Target volume per atom among crystals that contain yttrium

I look among 9 crystals that contain yttrium for one with a volume per atom of 12.460 Å³ within 0.300 Å³, calculating each candidate in turn with MACE-MPA-0 in MACE. The table gives the known mean atomic mass of each candidate.

```
candidate         mean atomic mass (u)
Y3ScO6 (Cmc2_1)                   40.8
YMn6Sn6 (P6/mmm)                  87.0
YCd (CsCl type)                  100.7
Y3Sc3Ta2O14 (C2)                  44.9
BaCaYPO6 (F-43m)                  39.3
RbYTiO4 (I4mm)                    40.9
La2YAl3O9 (Cmmm)                  39.4
GdYO2 (R3m)                       69.5
La4Y2O9 (C2/m)                    58.5
```

Among crystals that contain yttrium, those with a higher mean atomic mass have mostly shown a larger volume per atom in earlier results. I relied on this when selecting candidates.

For YMn6Sn6, the first candidate, I get 18.532 Å³.

Since the value is above the target, I choose La4Y2O9, whose mean atomic mass is lower at 58.5 u. Its result is 15.715 Å³.

That is too high, so I take a crystal with a lower mean atomic mass next: RbYTiO4, with 40.9 u. It gives 16.238 Å³.

Contrary to the rule of thumb, RbYTiO4 took the value further from the target. The mean atomic mass clearly does not decide everything, and I go on. To bring the value down, I pick BaCaYPO6, with a lower mean atomic mass (39.3 u), and get 12.652 Å³.

So this crystal is the one I was looking for, found after four runs.